Which biaxial strain in the (11-20) plane brings the mean nearest-neighbour distance of MgAl2C2 (P-3m1) to 2.114 Å? We accept results within 0.001 Å. Each run is done with UPET 0.3.1 at the PET-OMat-S level. Runs can be done at -1.6, -0.8, 0, +0.8 and +1.6 % and nowhere else. Any answer has to come from one of these settings.

The search begins at 0 %, with a result of 2.111 Å. The last result is too low. The relevant physics is that stretching a crystal usually moves its atoms apart. +0.8 % lies on the side this suggests. Its result is 2.114 Å. That is close enough to 2.114 Å. We stop after two runs.